At which biaxial strain in the (001) plane does Zr2N2O (P2_1/m) have a maximum zone-centre phonon frequency without LO shift of 654.62 cm⁻¹, within 0.90 cm⁻¹? To be answered by PBE calculations in the unnamed plane-wave code. Runs are available only at -3, -1.5, 0, +1.5 and +3 %.

Run 1, at +3 %: 646.37 cm⁻¹. Result of the first run is below the target. That run already sat at the limit of the range, so the search can only move one way. +1.5 % gives 654.78 cm⁻¹. The result is close enough to 654.62 cm⁻¹. Search ends.